**Picking a crystal by its Debye temperature from crystals of space group R3m**

Among 13 crystals of space group R3m, which one has a Debye temperature of 268 K, within 20 K? I find out with SevenNet-l3i5 calculations in SevenNet, one crystal at a time.

From earlier calculations I already know the volume per atom of every candidate:

| candidate | volume per atom (Å³) |
|---|---|
| Hf2TaNb2C5 | 11.811 |
| TiCrAsC | 12.239 |
| Co2NiMoSi8 | 13.535 |
| Zn4CdTe4Se | 29.630 |
| TiSi4C5 | 11.013 |
| In4AsP2N | 24.237 |
| Mg3Al2O6 | 10.771 |
| Al2NiCu2 | 12.783 |
| Hg5Te4S | 34.940 |
| MgRuN2 | 12.698 |
| Al2AsP | 22.011 |
| Si3Ge7 | 22.619 |
| Al2GaIn2P5 | 22.902 |

I choose the candidates using a trend from earlier results: among crystals of space group R3m, the Debye temperature is mostly lower where the volume per atom is larger.

My first calculation is for TiCrAsC, which gives 458 K. This is too high, so I take a crystal with a larger volume per atom next: Al2AsP, whose volume per atom is 22.011 Å³. It gives 411 K. The result is above the target. I therefore choose Zn4CdTe4Se, with a larger volume per atom of 29.630 Å³, and get 194 K. I draw a straight line through the last two points and read off a volume per atom of about 27.032 Å³. Among those left, In4AsP2N (24.237 Å³) is nearest, and I get 264 K. So this crystal is the one I wanted, and I stop here.